Matching a required minimum direct gap among crystals of space group P3m1

The task is to find, among 8 crystals of space group P3m1, one with a minimum direct gap of 1.95 eV within 0.05 eV. Candidates are calculated one by one with PBE+D3(BJ) in CP2K 2026.2.

From earlier calculations, the candidates have the following values of volume per atom:

| candidate | volume per atom (Å³) |
|---|---|
| MgZnO2 | 12.2 |
| Sn2Se3S | 24.9 |
| Al2AsP | 21.5 |
| Zn2TeSe | 25.7 |
| AlInAsP | 24.3 |
| GaIn3TeSe3 | 29.9 |
| Cd3Te2Se | 33.0 |
| AlGa2As3 | 23.1 |

Earlier results for crystals of space group P3m1 show that those with a larger volume per atom mostly have a smaller minimum direct gap. This guides the choice among the candidates.

1. The search starts with Cd3Te2Se, which gives 0.28 eV.
2. Since the value lies below the target, Al2AsP is chosen next for its smaller volume per atom of 21.5 Å³. It yields 1.98 eV.

This crystal meets the target of 1.95 eV within the tolerance and is the one that was looked for.